Problem: which of 8 crystals that contain tantalum has an effective electron mass of 1.393 mₑ within 0.040 mₑ? The effective electron mass is calculated one candidate at a time with PBE in CP2K 2026.2. The atomic positions and cell shapes come from an earlier relaxation with PBEsol.

Known band gap of the candidates (earlier calculations):

| candidate | structure | band gap (eV) |
|---|---|---|
| YTaO4 | P2/c | 4.06 |
| KLiTa2O6 | Pmm2 | 2.17 |
| TaNb5N10 | Cm | 0.82 |
| LiTa3O8 | Pmmn | 3.11 |
| TaGaC2 | P6_3mc | 0.59 |
| TaAlGe2O6 | Fm-3m | 2.07 |
| Li2Ta2PbO7 | I4/mmm | 2.27 |
| SrLi2Ta2O7 | I4/mmm | 2.22 |

Earlier results for crystals that contain tantalum show that those with a larger band gap mostly have a larger effective electron mass. This guides the choice of the next candidate.

TaAlGe2O6 is calculated first. Its effective electron mass is 0.279 mₑ. The result falls short of the target. The next candidate has a larger band gap: YTaO4 (4.06 eV), giving 1.723 mₑ. The result exceeds the target. The next candidate has a smaller band gap: LiTa3O8 (3.11 eV), giving 1.045 mₑ. No untried candidate has a band gap in the interval from 3.11 eV to 4.06 eV, which is where the results and the search rule put the wanted crystal. The search therefore stops here, after three runs. Of the crystals computed, YTaO4 came closest, with 1.723 mₑ.